We want the pressure that brings the lattice parameter c of TaNbO4 (Cmmm) to 2.92 Å, allowing 0.01 Å either way. Calculations with SevenNet-l3i5 in SevenNet settle this. The workflow supports runs at 0, 3, 6 and 9 GPa and at no other settings.

At 0 GPa, the first run gives 2.94 Å. So far the result is too high. We know that pressure usually shortens the lattice parameters, and that points the search toward 3 GPa. The run with 3 GPa gave 2.92 Å. That is within the tolerance, so the search stops here.